**Matching a given effective electron mass among crystals that contain oxygen**

Which of 8 crystals that contain oxygen has an effective electron mass of 0.429 mₑ, within 0.020 mₑ? To answer this, the effective electron mass is computed for each candidate in turn, with SCAN in VASP 6.6.1. Before these calculations, the structures had been relaxed with rev-vdW-DF2. For each candidate, the minimum direct gap has been determined in earlier calculations:

```
candidate  structure  minimum direct gap (eV)
MgSn3O4         P4mm                     2.06
GeSnO2        Pmc2_1                     1.90
CdSn3O4         P4mm                     1.41
ZnGeSn2O4         Cm                     1.40
MgGeO2          P4mm                     1.11
SnO           Pmn2_1                     2.31
MgPbO2          P4mm                     1.92
CdSnO2        P4/nmm                     1.44
```

The choice was guided by a trend found in earlier results for crystals that contain oxygen: where the minimum direct gap is larger, the effective electron mass is mostly smaller. The search begins with CdSn3O4, which gives 0.944 mₑ. Since the result is too high, MgSn3O4 is chosen next for its larger minimum direct gap of 2.06 eV. Its calculated value is 0.480 mₑ. This result is too high, so a crystal with a larger minimum direct gap is taken next: SnO, with 2.31 eV. It gives 0.335 mₑ. Within the set of candidates, the search produced no match. According to the results and the rule governing the search, a minimum direct gap between 2.06 eV and 2.31 eV would be required. No untried candidate has a value in this interval. The result closest to it was 0.480 mₑ, for MgSn3O4.